Tuning the volume per atom of W2MoO9 (P4/mmm) through the pressure

Aim: find the pressure at which W2MoO9 (P4/mmm) has a volume per atom of 13.632 Å³, within 0.020 Å³, using r2SCAN in VASP 6.6.1. Settings are limited to 0, 2, 4 and 8 GPa.

First run at 0 GPa: 13.754 Å³. Because pressure lowers the volume per atom, a value that is too high points to 4 GPa as the next setting. It gives 13.540 Å³. From the last two runs, a straight line points to about 2.3 GPa. Running at the nearest setting, 2 GPa, gives 13.644 Å³. The result is within tolerance, which ends the search after three runs.

All runs described above, in the order they were made:

| pressure (GPa) | volume per atom (Å³) |
|---|---|
| 0 | 13.754 |
| 4 | 13.540 |
| 2 | 13.644 |